### Adjusting the biaxial strain in the (0001) plane to bring Zn6Te2SeS3 (P3m1) to a target band gap

Search for the biaxial strain in the (0001) plane that brings the band gap of Zn6Te2SeS3 (P3m1) to 0.25 eV, within 0.01 eV, using PBEsol calculations in GPAW 26.7.0. Calculations are limited to the settings -1.6, -0.8, 0, +0.8 and +1.6 %.

The first calculation, at 0 %, comes out at 0.33 eV. Too high so far, and one run does not show which way to move. Second run at +0.8 %: 0.36 eV. From a linear estimate the target lies at about -2.13 %. The run at -1.6 %, as near as is available, gives 0.23 eV. The target lies between the results at -1.6 % and 0 %, so next run at -0.8 %, between the two: 0.28 eV. Neither -1.6 % nor -0.8 % is within tolerance, though the target (0.25 eV) lies between their results and the two are neighbouring settings. The closer of the two is -1.6 %, with 0.23 eV. By straight-line interpolation the target would be reached near -1.28 %.